**Setting the mean nearest-neighbour distance of CsCuCl3 (P6_3/mmc) by pressure**

At what pressure does the mean nearest-neighbour distance of CsCuCl3 (P6_3/mmc) reach 2.6738 Å, within 0.0030 Å? Calculations with PBE in VASP 6.6.1 answer this. Calculations can be done for 0, 1, 2 and 3 GPa and for no other setting.

A first calculation at 0 GPa gives 2.7010 Å. Current value: too high. Because pressure usually brings the atoms closer together, we move to 1 GPa. Result: 2.6753 Å. That is within the tolerance, so no further run is needed. Total: two runs.